# The pressure required for a chosen electronic permittivity in KBr (CsCl type)

The electronic permittivity of KBr (CsCl type) depends on the pressure. We seek the setting that gives 2.99, within 0.02, using calculations with PBEsol in ABINIT. Calculations are available only at the following settings: 0, 2, 4 and 8 GPa.

The first run, at 8 GPa, gives 3.38.

The first run was made at the extreme setting, and the value obtained is too high. Only settings on one side remain, so 2 GPa is taken next. It gives 3.11.

A straight line through the last two runs reaches the target at about −0.7 GPa. The nearest available setting is 0 GPa, which gives 2.98.

This lies within the tolerance of the target, and the search ends here after three runs.

The table that follows records each of the preceding runs, listed in the order in which they were carried out.

| pressure (GPa) | electronic relative permittivity |
|---|---|
| 8 | 3.38 |
| 2 | 3.11 |
| 0 | 2.98 |